For 13 crystals that contain gallium, the aim is to find one with a minimum direct gap of 0.806 eV (tolerance 0.070 eV). The minimum direct gap was obtained one candidate at a time, using r2SCAN+rVV10 in VASP. The structures used were not relaxed with the present method but had been relaxed earlier with PBE+D3(BJ).

Values of mean atomic mass are known in advance for all candidates and are shown below.

\begin{tabular}{lrr}
\hline
candidate & structure & mean atomic mass (u) \\
\hline
TaGaSe2S2 & Pm & 78.8 \\
ScGaO3 & P3m1 & 32.5 \\
Ga2TeSe & P-6m2 & 86.5 \\
AlGa2N3 & P-6m2 & 34.7 \\
GaInS2 & R3m & 62.2 \\
GaS & R-3m & 50.9 \\
GaB7P4N4 & Pmm2 & 20.3 \\
Ga3Se2S & Cm & 66.5 \\
Ga2Tl2Se3S & P3m1 & 102.1 \\
GaIn3Se3S & P3m1 & 85.4 \\
Ga3InSe2S2 & P3m1 & 68.3 \\
GaIn3Te2Se2 & Cm & 103.4 \\
GaTlS2 & P-6m2 & 84.6 \\
\hline
\end{tabular}

Previous results on crystals that contain gallium were used as a guide. For these, a higher mean atomic mass has mostly been accompanied by a smaller minimum direct gap.

For Ga3Se2S, taken as the first candidate, 1.480 eV is obtained. This is too high, so a crystal with a higher mean atomic mass is taken next: GaIn3Se3S, with a mean atomic mass of 85.4 u. It gives 0.844 eV. The result lies within tolerance, so this is the crystal being searched for.